At which biaxial strain in the (001) plane does the strain normal to the plane of MoSi2 (I4/mmm) come to 1.0 %, within 0.1 %? We answer this with PBEsol calculations in the unnamed code. We can only run the calculation at -2.4, -1.2, +1.2 and +2.4 %.

At +1.2 %, the first run gives −0.4 %.

With the value too low at this point, the physics helps: a crystal that is stretched in a plane usually gets thinner across it. Following that, the next setting is −2.4 %, which gave 1.0 %.

That falls within the tolerance, which finishes the search after two runs.